The aim is the biaxial strain in the (100) plane that brings the density of HfTi3O8 (P-4m2) to 5.060 g/cm³, within 0.006 g/cm³. Calculations with SevenNet-0+D3(BJ) in SevenNet 0.13.0 answer this. Runs exist for -1, -0.5, 0, +0.5 and +1 % and for no other setting.

At 0 %, the first run yields 5.121 g/cm³.

The value so far is too high. Since stretching a crystal usually lowers its density, the next setting is +1 %, which gives 5.063 g/cm³. This meets the target within tolerance, which ends the search.